To find which of 11 crystals of space group P-6m2 that contain tin reaches a maximum zone-centre phonon frequency without LO shift of 273 cm⁻¹ within 5 cm⁻¹, calculations with r2SCAN in the unnamed plane-wave code are made candidate by candidate.

Earlier calculations provide the mean nearest-neighbour distance for every candidate, as collected in the following table.

```
candidate   mean nearest-neighbour distance (Å)
CaLiSn                                   2.9791
Cu2PdSn                                  2.4939
Ge3Sn                                    2.5051
InCu2Sn                                  2.5988
Ni3Cu3Sn2                                2.5686
Au2PdSn                                  2.7509
Ag2AuSn                                  2.9097
AgAu2Sn                                  2.7965
Cu3Pd3Sn2                                2.6973
Cu2AgSn                                  2.5399
RbSn2AsBr2                               3.1536
```

Among crystals of space group P-6m2 that contain tin, a larger mean nearest-neighbour distance has mostly gone with a lower maximum zone-centre phonon frequency without LO shift in earlier results, and this guides the search. The first candidate is Au2PdSn, and its maximum zone-centre phonon frequency without LO shift comes out as 164 cm⁻¹. That is too low, so a crystal with a smaller mean nearest-neighbour distance comes next: Cu2PdSn, whose mean nearest-neighbour distance is 2.4939 Å. It gives 272 cm⁻¹. The crystal thus meets the target within the tolerance, and the search ended.